# Worked exercise: screening crystals that contain tellurium for a given effective hole mass

Using PBE in FLEUR MaX-R8.1, we calculated the effective hole mass of one candidate at a time, looking among 8 crystals that contain tellurium for a value of 0.77 mₑ within 0.04 mₑ. The calculations started from structures that had been relaxed with PBE+D3(BJ). Before the search, we gathered the minimum direct gap of each candidate from earlier calculations:

```
candidate        minimum direct gap (eV)
Ga4TeSe3 (P3m1)                    0.455
BiSbTeSe2 (R3m)                    0.351
MoTeSe (P6_3mc)                    1.300
ScSbTeSe2 (R3m)                    0.608
BiAsTeSe2 (R3m)                    0.420
MoTeSe (R3m)                       1.308
MoTeSe (P-6m2)                     0.679
Sb2Te2S (R3m)                      0.465
```

Among crystals that contain tellurium, earlier results showed that the effective hole mass was mostly larger where the minimum direct gap was larger. The search followed this trend.

For the first candidate, Sb2Te2S, the calculation gave 0.19 mₑ. The last value fell short of the target, so MoTeSe (P6_3mc), with its larger minimum direct gap of 1.300 eV, was calculated next, giving 1.08 mₑ. Since the last result was too high, a candidate with a smaller minimum direct gap was taken. For MoTeSe (P-6m2) (0.679 eV), 0.78 mₑ was obtained. This crystal met the target within the tolerance, and the search ended after three runs.